Which of 14 crystals that contain germanium has a mean nearest-neighbour distance of 2.31 Å, within 0.03 Å? We calculate the mean nearest-neighbour distance one candidate at a time with PBE in VASP. For all candidates, the mean atomic mass is known in advance:

\begin{tabular}{lr}
\hline
candidate & mean atomic mass (u) \\
\hline
FeNi2Ge (P4/mmm) & 61.5 \\
Si10GeSn4C (Pm) & 52.5 \\
RhGe (zinc blende) & 87.8 \\
CaSiGe2S5 (Cm) & 41.5 \\
Ge3Pb3C2 (R3m) & 107.9 \\
BaLaZn2Ge2 (P-6m2) & 92.0 \\
GeSb2Te2Se2 (Pmm2) & 104.2 \\
TiTaSi3Ge (C2) & 64.3 \\
Zn2GeO3 (C2) & 41.9 \\
Pd5PtSiGe2 (Pm) & 100.1 \\
HfSi3GeSnN8 (Pm) & 40.4 \\
Ge4C (I-4m2) & 60.5 \\
MgGeO2 (P2\_1/m) & 32.2 \\
ZnGeN2 (P3m1) & 41.5 \\
\hline
\end{tabular}

Earlier results show a trend for crystals that contain germanium. A higher mean atomic mass usually comes with a larger mean nearest-neighbour distance. We choose candidates with this in mind. For BaLaZn2Ge2, the first candidate, the mean nearest-neighbour distance is 2.81 Å. The value is above the target. We move to a lower mean atomic mass and try Si10GeSn4C (52.5 u), which gives 2.33 Å. That is the crystal we were after. The search ends.